## Search over biaxial strain in the (111) plane for a prescribed maximum zone-centre phonon frequency without LO shift of SrTe (rock salt)

The aim here is to find the biaxial strain in the (111) plane for which SrTe (rock salt) has a maximum zone-centre phonon frequency without LO shift of 133.21 cm⁻¹, to within 0.70 cm⁻¹. Calculations were carried out with the unnamed code at the PBEsol level. Runs are available at -3.6, -2.4, -1.2 and 0 % and at no other settings.

At 0 %, the calculated value is 119.51 cm⁻¹. An undershoot at the very first run, which used the outermost setting, leaves a single direction open. Moving one step in that direction, to -2.4 %, gives 128.64 cm⁻¹.

From the last two runs, a linear estimate puts the target at approximately -3.6 %. At -3.6 %, the closest available setting, the value is 133.15 cm⁻¹. With the target of 133.21 cm⁻¹ now matched within the tolerance, the search ends after three runs.